**Setting the minimum direct gap of TiGe2O6 (C2) by means of biaxial strain in the (010) plane**

The task is to find the biaxial strain in the (010) plane at which the minimum direct gap of TiGe2O6 (C2) reaches 4.04 eV, within 0.01 eV. Calculations with PBE in SIESTA 5.4.2 answer this. Calculations are available only at -3, -2, -1 and 0 %.

Run 1 is at 0 % and gives 4.00 eV.

A value that is too low came from the first run. That run used a setting at the end of the range. The remaining candidates all lie on one side. -2 % comes next. The result is 4.08 eV.

The straight line through the last two points gives -1.0 %. The nearest possible setting is -1 %. There the value is 4.04 eV.

This value is close enough to the target. The search is complete.